**Screening of crystals of three elements for a chosen minimum direct gap**

We seek, among 10 crystals of three elements, a crystal whose minimum direct gap equals 0.7 eV to within 0.1 eV. Each candidate is computed in turn with AM05 in SIESTA. All structures had previously been relaxed at the PBEsol level.

For every candidate, mean atomic mass is known in advance:

```
candidate  structure  mean atomic mass (u)
Sr3ReH7     P6_3/mmc                    41
GaBiS3        P2_1/m                    75
Si5GeN8           Pm                    23
ZnHgS2          P3m1                    83
ScGaN2        Pmn2_1                    36
LaAlO3         P-3m1                    43
YAl3N4          P3m1                    28
AgSbF4        Pmn2_1                    51
AlInP2           R3m                    51
ScAl5N6         P3m1                    22
```

Guided by earlier results for crystals of three elements, in which a higher mean atomic mass mostly accompanies a smaller minimum direct gap, the search picks candidates accordingly.

1. The first candidate, GaBiS3, gives a minimum direct gap of 1.6 eV.
2. Next is ZnHgS2, whose mean atomic mass of 83 u is higher. Its result is 0.7 eV.

This crystal is the one sought, and the search ends after two runs.